For a set of 13 films that contain tantalum, the task is to find one with a surface energy of 1.02 J/m², within 0.07 J/m². Candidates are calculated one by one with SevenNet-0 in SevenNet.

The table below lists the mean nearest-neighbour distance of every candidate, taken from earlier calculations.

| candidate | crystal structure | film | mean nearest-neighbour distance (Å) |
|---|---|---|---|
| Ta2WMo(010) | Immm | 6.9 Å | 2.712 |
| TaRuO4(100) | Cmmm | 12.8 Å | 1.948 |
| Hf2TaC3(001) | I4/mmm | 6.8 Å | 2.227 |
| TaMoN2(10-10) | P-3m1 | 9.9 Å | 2.130 |
| TaNbW2Mo2(010) | Amm2 | 9.0 Å | 2.707 |
| Ta6Nb(10-11) | R-3 | 8.2 Å | 2.753 |
| TaW2Mo2(110) | I4/mmm | 6.8 Å | 2.650 |
| TaSb2(001) | C2/m | 21.4 Å | 2.861 |
| TaSi2(110) | I4/mmm | 9.3 Å | 2.613 |
| TaCo2Mo(110) | Pmmm | 4.3 Å | 2.423 |
| TaNb2P3(11-20) | P-6m2 | 6.7 Å | 2.484 |
| Ta2NbN3(10-10) | P-62m | 18.0 Å | 2.094 |
| Ba2LaTaO6(010) | C2/m | 9.2 Å | 2.175 |

Among films that contain tantalum, a larger mean nearest-neighbour distance has mostly come with a higher surface energy in earlier results. The search used this to decide which candidate to try.

TaNb2P3(11-20) is calculated first, with a result of 1.88 J/m².

The result is above the target, so we choose a crystal with a smaller mean nearest-neighbour distance, namely TaMoN2(10-10) (2.130 Å). It gives 1.05 J/m².

This crystal is therefore the one the search was looking for.